## Tuning the mean nearest-neighbour distance of HfTiBN (R3m) by biaxial strain in the (0001) plane

This section finds the biaxial strain in the (0001) plane at which the mean nearest-neighbour distance of HfTiBN (R3m) comes to 2.2416 Å, within 0.0010 Å, using calculations with PET-MAD-S 1.6 in UPET 0.3.1. Calculations are available only at -1, -0.5, 0, +0.5 and +1 %.

The first run, at 0 %, gives 2.2355 Å. The value found up to this point is too low. Stretching a crystal usually moves its atoms apart, so the search moves to +1 %, where the result is 2.2465 Å. A linear estimate from the two latest runs gives about +0.55 %. Running at +0.5 %, the closest available setting, yields 2.2410 Å. This meets the target of 2.2416 Å within the tolerance, which ends the search.